We want to find the biaxial strain in the (001) plane at which NiB (Cmcm) has a density of 7.28 g/cm³, give or take 0.01 g/cm³. To do so, we run calculations with PBEsol in the unnamed plane-wave code. Only the following settings can be computed: 0, +1, +2 and +3 %.

We begin at 0 %, which gives 7.36 g/cm³.

The value so far is too high. Since stretching a crystal usually lowers its density, the next setting to try is +1 %, on the side this points to. It gives 7.28 g/cm³. This result is within the tolerance, which brings the search to an end.